**Tuning the mean nearest-neighbour distance of Si4Ge (Cm) by biaxial strain in the (100) plane**

The aim is to find the biaxial strain in the (100) plane at which the mean nearest-neighbour distance of Si4Ge (Cm) reaches 2.3666 Å, within 0.0010 Å. Calculations with PBE in GPAW 26.7.0 are used to answer this. Because the runs were restricted to -1, -0.5, 0, +0.5 and +1 %, intermediate settings are not considered here.

Starting at 0 %, the calculation returns 2.3790 Å. As the result is too high and stretching a crystal usually moves its atoms apart, the search moves to −0.5 %. That run gives 2.3731 Å. Drawing a straight line through the two most recent results puts the target near −1.05 %. The closest setting that can be used, −1 %, yields 2.3662 Å. In total three runs were needed, as this result falls within the tolerance.